The aim here is to find the biaxial strain in the (0001) plane at which Ta5N6 (P6_3/mcm) has a volume per atom of 11.175 Å³, within 0.030 Å³, using PBEsol calculations in VASP. The permitted settings are fixed at -2, -1, 0, +1 and +2 %, and no other values can be requested.

We start at -1 %, which gives 10.753 Å³. Because stretching a crystal usually gives it more volume and the current value is too low, the workflow selects +1 % as the next setting. It returns 11.045 Å³. The last two runs, joined by a straight line, point to about +1.9 %. Running at the nearest available setting, +2 %, gives 11.192 Å³. This lies within the tolerance, so the search ends.